## Target minimum direct gap: a search across crystals that contain phosphorus

Which of 9 crystals that contain phosphorus has a minimum direct gap of 2.299 eV, within 0.080 eV? To answer this, I calculated the minimum direct gap of one candidate after another with LDA in GPAW 26.7.0. Prior to these calculations, the crystal structures were relaxed with r2SCAN.

The following table lists the mean atomic mass of each candidate, which was known before the search.

```
candidate   structure  mean atomic mass (u)
AlGaAsP          P3m1                 50.65
Li3P         P6_3/mmc                 12.95
GaIn3P4          P3m1                 67.26
InPS4             I-4                 45.67
Sc2In2P3F3         C2                 46.95
BPS4              I-4                 28.34
InCdPS            R3m                 72.57
Ga2BP3          I-4m2                 40.53
BaHfP2O8        P-3m1                 42.15
```

To choose among the candidates, I relied on earlier results for crystals that contain phosphorus: in these, the minimum direct gap is mostly smaller where the mean atomic mass is higher. Starting with AlGaAsP, I obtain 1.125 eV. To raise the result, I turned to Ga2BP3, which has a lower mean atomic mass of 40.53 u. Its result is 0.621 eV. The result of Ga2BP3 departs from the expected trend and moves away from the target, so more than the mean atomic mass is involved. The search went on. Since the result falls short of the target, the next candidate has a lower mean atomic mass. I took Li3P (12.95 u) and obtained 2.267 eV. With this result, the crystal meets the target value 2.299 eV, and no further candidates were needed.